This search uses PET-MAD-S 1.6 in UPET to find the biaxial strain in the (0001) plane at which Sb (R-3m) reaches a mean nearest-neighbour distance of 2.923 Å within 0.001 Å. Runs were not possible at arbitrary settings. We could use 0, +0.75, +1.5 and +2.25 % and no others.

At 0 %, the starting point, the calculation yields 2.916 Å.

The result so far is too low. Since stretching a crystal usually moves its atoms apart, the next setting should lie on the side that corrects this, so we ran +0.75 %, which gave 2.923 Å. This result meets the target within the tolerance, so we stopped the search at this point.